# Matching a required Debye temperature within a set of crystals of space group Pm-3m

We are looking for a Debye temperature of 465.2 K, within 9.0 K, among 10 crystals of space group Pm-3m. The Debye temperature is calculated for one crystal at a time, with HSE06 in the unnamed code.

The table below lists the mean nearest-neighbour distance of each candidate, known from earlier calculations.

```json
[
  {"candidate": "La3YO", "mean nearest-neighbour distance (Å)": 2.813},
  {"candidate": "Y3AlO", "mean nearest-neighbour distance (Å)": 2.552},
  {"candidate": "Al8CoNi3", "mean nearest-neighbour distance (Å)": 2.419},
  {"candidate": "Sc3ZnO", "mean nearest-neighbour distance (Å)": 2.357},
  {"candidate": "La3ScO", "mean nearest-neighbour distance (Å)": 2.777},
  {"candidate": "Cd3PbSe4", "mean nearest-neighbour distance (Å)": 2.908},
  {"candidate": "Y3InO", "mean nearest-neighbour distance (Å)": 2.580},
  {"candidate": "Y3MgN", "mean nearest-neighbour distance (Å)": 2.642},
  {"candidate": "Al3InSe4", "mean nearest-neighbour distance (Å)": 2.778},
  {"candidate": "Y3GaO", "mean nearest-neighbour distance (Å)": 2.536}
]
```

Earlier results for crystals of space group Pm-3m show that those with a larger mean nearest-neighbour distance mostly have a lower Debye temperature. We use this to guide the choice.

As a first try we take La3ScO. The calculated Debye temperature is 255.3 K.

Being below the target, the result points to a smaller mean nearest-neighbour distance. For Al8CoNi3 (mean nearest-neighbour distance 2.419 Å), the calculation gave 464.2 K.

So this crystal is the one we were looking for.